Here is our question. Which of 8 crystals that contain lanthanum has a density of 2.6 g/cm³, within 0.2 g/cm³? We calculate the density for one candidate at a time, using WC in GPAW 26.7.0.

Here are the candidates with their mean atomic mass. These values are known in advance.

| candidate | mean atomic mass (u) |
|---|---|
| LaFe2As2 (I4/mmm) | 80.09 |
| LaGaO3 (cubic perovskite) | 51.33 |
| Li3La (Fm-3m) | 39.93 |
| LaMg (CsCl type) | 81.61 |
| LaLuO3 (P3m1) | 72.38 |
| LaAl6 (Pm-3m) | 42.97 |
| LaYGa2O6 (R32) | 46.33 |
| LaIr2 (cubic Laves) | 174.45 |

Here is a useful pattern from earlier results. Among crystals that contain lanthanum, the density is mostly higher when the mean atomic mass is higher. This guides the search.

1. The search starts at LaGaO3. There the density is 7.2 g/cm³.
2. This result is too high. So we pick a crystal with a lower mean atomic mass. We choose Li3La, whose mean atomic mass is 39.93 u. It gives 2.6 g/cm³.

This is the crystal we were looking for. The search stops here.